Tuning the volume per atom of MgZn3Te4 (I-42m) by strain along [110] under uniaxial stress

We want the strain along [110] under uniaxial stress at which MgZn3Te4 (I-42m) has a volume per atom of 29.435 Å³, with a tolerance of 0.010 Å³. Each run is a PBEsol calculation in VASP 6.6.1. Runs can be done at -0.8, 0, +0.8 and +1.6 %, and at no other setting.

The first setting tried is 0 %, which gives 29.263 Å³.

The next run uses +1.6 % and gives 29.439 Å³. This choice follows from two facts: the value so far is too low, and stretching a crystal usually gives it more volume.

This is within the tolerance, so the search ends.

Interpolated between the runs, the setting that gives exactly 29.435 Å³ is about +1.564 %.